Using PET-MAD-S 1.6+D3(BJ) in UPET, we calculate the formation energy of one candidate at a time, looking among 10 crystals of space group Cm that contain sulfur for one that gives -0.75 eV/atom within 0.04 eV/atom.

The table below lists the volume per atom of each candidate, taken from earlier calculations.

```
candidate      volume per atom (Å³)
Bi2Sb2TeSe3S2                28.093
Cd5PbSe3S3                   27.780
Hf2SeS3                      23.088
In4Te2SeS                    31.423
Mg3CdSe2S2                   24.690
Zn5PbSe3S3                   22.887
Hg5PbSe3S3                   28.420
In6TeSe2S3                   28.802
Si2SeS3                      25.529
W3Se2S4                      18.700
```

Earlier results tell us something helpful about crystals of space group Cm that contain sulfur: those with a larger volume per atom mostly have a higher formation energy. We let this guide the search.

To begin, we take Hf2SeS3, which gives -1.81 eV/atom.

To bring the value up toward the target, we try In4Te2SeS, with a larger volume per atom of 31.423 Å³. The result is -0.56 eV/atom.

If the volume per atom and the result were linked by a straight line, the target would sit at about 30.156 Å³. We choose In6TeSe2S3, whose volume per atom of 28.802 Å³ is closest, and get -0.66 eV/atom.

From a linear estimate through the last two points, the target lay near a volume per atom of 26.443 Å³. The nearest candidate left was Si2SeS3, with 25.529 Å³. Its result was -0.74 eV/atom.

We are now close enough to the target of -0.75 eV/atom, and this crystal is the one we wanted.